Strain along [0001] under uniaxial stress as a handle on the minimum direct gap of InAs (wurtzite)

Let's find, for InAs (wurtzite), the strain along [0001] under uniaxial stress at which the minimum direct gap is 1.03 eV, allowing 0.01 eV either way. The calculations are done with PBE0 in VASP. Our options for the calculation are 0, +1, +2 and +3 %. Any answer has to be one of these.

Starting with 0 %, the result is 1.10 eV. Look at where we started: an end of the range, and the value was already too high. Only one direction is left, so we go to +2 %, which gives 0.96 eV. If the change were linear, the target would be at about +1.0 %. Nearest to that is +1 %, and the run there gives 1.03 eV. Close enough to 1.03 eV, and the search ends after three runs.